Target: a density of 4.44 g/cm³ ± 0.01 g/cm³ for SrIBr (P4/nmm), by adjusting the pressure. Calculations: PBE+D3(BJ), Quantum ESPRESSO 7.5. Runs are restricted to 0, 0.5, 1 and 1.5 GPa, and no other settings can be requested.

At 0 GPa, the calculation gives 4.37 g/cm³. So far the result is too low. It is known that pressure raises the density, so 1 GPa is the next setting to try. It gives 4.52 g/cm³. A straight line through the two latest runs hits the target near 0.47 GPa, so the next run is at 0.5 GPa. It gives 4.44 g/cm³. That meets the target of 4.44 g/cm³: at 0.5 GPa, the result is 4.44 g/cm³, after three runs.